Here we look for a crystal with a phonon-limited resistivity at 300 K of 27.9 μΩ cm, within 1.0 μΩ cm, among 16 crystals that contain niobium. One candidate at a time is calculated with r2SCAN using the unnamed plane-wave code.

The table below collects the Drude plasma energy for all candidates, known from earlier calculations.

| candidate | structure | Drude plasma energy (eV) |
|---|---|---|
| NbMo3 | Immm | 7.601 |
| TaNb2MoC2 | P3m1 | 4.084 |
| ZrNbN | P3m1 | 3.081 |
| ZrNbSi | P3m1 | 4.427 |
| HfNb2C3 | P-3m1 | 5.300 |
| Nb2Si | CdI2 type | 5.141 |
| TaNbSi | Fmmm | 3.214 |
| TiNbSi2Ge2 | F222 | 4.218 |
| Ta2NbCN2 | P3m1 | 3.993 |
| Nb3W | Fm-3m | 8.604 |
| TaNb3 | Fm-3m | 8.948 |
| NbB2 | I4_1/amd | 8.229 |
| Nb2W | I4/mmm | 7.536 |
| TiNbRhMo | F-43m | 4.020 |
| NbMo2 | P4/mmm | 7.547 |
| TiNb2N3 | P-6m2 | 2.703 |

Among crystals that contain niobium, those with a higher Drude plasma energy have mostly shown a lower phonon-limited resistivity at 300 K in earlier results. That rule guides the choice here. Starting with NbB2, the calculation yields 9.5 μΩ cm. This is too low, so a crystal with a lower Drude plasma energy is taken next: HfNb2C3, with 5.300 eV. It gives 28.6 μΩ cm. Here we have found the crystal we wanted, after two runs.